# Mean nearest-neighbour distance of AlIn2Sb2As (Imm2) as a function of biaxial strain in the (100) plane

For AlIn2Sb2As (Imm2), the aim is a mean nearest-neighbour distance of 2.625 Å within 0.002 Å, reached by varying the biaxial strain in the (100) plane. The runs use PET-OMAD-S+D3(BJ) in UPET 0.3.1. Calculations are available only at the settings 0, +1.2, +2.4 and +3.6 %.

The opening run is made at 0 % and gives 2.581 Å. The value obtained so far is too low. Since stretching a crystal usually moves its atoms apart, the next run uses +2.4 %, which gives 2.609 Å. Following a straight line through the two latest results leads to about +3.8 %. The nearest setting, +3.6 %, produces 2.624 Å. The result therefore matches the target of 2.625 Å within the tolerance, and no further runs are needed.